PBEsol calculations in VASP are run on 12 crystals of space group R-3m that contain oxygen, one at a time, until one shows a Grüneisen parameter of 1.599 within 0.030.

Each candidate's formation energy is already available from earlier calculations, as shown here.

```
candidate	formation energy (eV/atom)
CoPdO2	-0.943
LiGaO2	-2.077
CdHgO2	-0.734
YOF	-3.977
LiAlO2	-2.835
KScO2	-2.862
Ba2CuClO2	-2.194
LiCoO2	-1.590
NaRhO2	-1.214
Zr2CO	-1.920
BaHgO2	-1.646
GaInO2	-1.535
```

Earlier results for crystals of space group R-3m that contain oxygen show that those with a higher formation energy mostly have a smaller Grüneisen parameter. This guides the choice. For CdHgO2, the first candidate, the calculated Grüneisen parameter is 0.850. The value is too low. Moving to a lower formation energy, we take LiAlO2, whose formation energy is −2.835 eV/atom, and obtain 1.471. The last result is below the target, so KScO2 follows, whose formation energy of −2.862 eV/atom is lower. It yields 1.586. With this result, the crystal fits the target of 1.599, and no further candidates are needed. The search took three runs.